This search looks for the share of Zn replaced by Mg that brings the density of Zn3CdSeS3 (R3m) to 3.606 g/cm³ within 0.080 g/cm³. All runs use WC in SIESTA 5.4.2. For now, the runs are limited to the settings 0, 33.3, 66.7 and 100 %.

A first run at 100 % comes out at 3.085 g/cm³. Too low at the extreme setting means the remaining settings are all on one side. The next run uses 66.7 % and returns 3.600 g/cm³. With this result inside the tolerance, no further runs are needed.